The task: find the share of Ga replaced by Al at which GaSb (zinc blende) has a mean nearest-neighbour distance of 2.642 Å, give or take 0.001 Å. Each trial is an LDA calculation run in ABINIT. For this exercise, a calculation can be done at 0, 25, 50, 75 and 100 %, but not in between or beyond these values.

Our first try is at 75 %, and it comes out at 2.633 Å.

That is too low. From one run we cannot tell which way to go, so we try 50 % next. It gives 2.628 Å.

The direction was wrong, so the next setting is 100 %, on the other side. The result is 2.643 Å.

The result falls within the tolerance, so the search is finished after three runs.